**Biaxial strain in the (001) plane as a control parameter for the strain normal to the plane of VCo2MoSi2 (Pmn2_1)**

The strain normal to the plane of VCo2MoSi2 (Pmn2_1) was calculated with UPET at the PET-MAD-S 1.6 level for several values of the biaxial strain in the (001) plane, until a value of 1.051 % was reached within 0.100 %. Runs can be performed only at the settings -1.5, -0.75, +0.75 and +1.5 %, and no intermediate values are accessible.

The search was started at +0.75 %, where -0.524 % was found.

The value obtained so far was too low. Since a crystal that is stretched in a plane usually gets thinner across it, the search moved to -1.5 %, which gave 1.115 %. Agreement within the tolerance was thereby reached after two runs, and the search was ended.